To find the strain along [111] under uniaxial stress that brings the transverse strain of Mg2PdPt (Heusler) to 0.12 % (within 0.02 %), I ran a series of r2SCAN calculations with VASP. The settings available are -1, -0.5, +0.5 and +1 %. No other values can be run.

The run at -1 % is the starting point, and it yields 0.24 %.

At this point the result is too high. The physics helps here: a crystal that is stretched in one direction usually shrinks across it. So -0.5 % is the sensible next step, and it returns 0.12 %.

That is within the tolerance, so the search stops here.